We used MACE with MACE-MPA-0 to work out which pressure gave Ti2AlBiO6 (P4/mmm) a density of 5.807 g/cm³, allowing 0.020 g/cm³ either way. Only the settings 0, 2.5, 5, 7.5 and 10 GPa are admissible for the calculations.

At 0 GPa, the starting point, the calculation gave 5.743 g/cm³. At this point the value was too low. We knew that pressure raises the density, so we moved to 5 GPa, which gave 5.935 g/cm³. We drew a straight line through the last two points, which hit the target near 1.7 GPa. We ran at 2.5 GPa, the closest setting we had, and got 5.843 g/cm³. We had bracketed 5.807 g/cm³ between the neighbouring settings 0 GPa and 2.5 GPa, but both results missed it by more than the tolerance. 2.5 GPa was the closer, with 5.843 g/cm³. If we drew a straight line between the two, it met the target at around 1.6 GPa.